Finding a target maximum zone-centre phonon frequency without LO shift among crystals that contain copper

I looked for a crystal with a maximum zone-centre phonon frequency without LO shift of 325.3 cm⁻¹, within 20.0 cm⁻¹, among 13 crystals that contain copper, working through them one at a time with MACE-MPA-0 in MACE. Earlier calculations give the mean nearest-neighbour distance for every candidate, and I have collected these in the following table.

```
candidate,mean nearest-neighbour distance (Å)
GaCuO2 (P3m1),1.9111
KCu2AuO2 (Imm2),2.0662
Fe3Cu3Sb2 (P-4m2),2.6778
Ga2CuPS2 (I-4m2),2.3363
Al3GaCu4O8 (P-3m1),1.8935
Ti3Al2Ni2Cu3 (Amm2),2.6129
FeCo2Ni4Cu (Pmm2),2.4911
CoCu2Pt (P2/m),2.6075
TiAlCuRh (F-43m),2.6388
MgCu5O6 (P3m1),1.9588
Sr3Cu2O5 (Immm),2.1567
Ca2CuSbO4 (P4/mmm),2.1942
ScCuSn2O6 (Pmm2),2.0549
```

The choice was guided by earlier results for crystals that contain copper, where those with a larger mean nearest-neighbour distance mostly have a lower maximum zone-centre phonon frequency without LO shift. The search began with Fe3Cu3Sb2, at 189.9 cm⁻¹. That is too low, so next I took a crystal with a smaller mean nearest-neighbour distance: FeCo2Ni4Cu, whose mean nearest-neighbour distance is 2.4911 Å. It gave 259.3 cm⁻¹. From a straight line through the last two results I estimated a mean nearest-neighbour distance of about 2.3135 Å, and Ga2CuPS2, at 2.3363 Å, was the closest one still untried. Its result was 334.6 cm⁻¹. That matches 325.3 cm⁻¹, so this crystal is the one the search was after.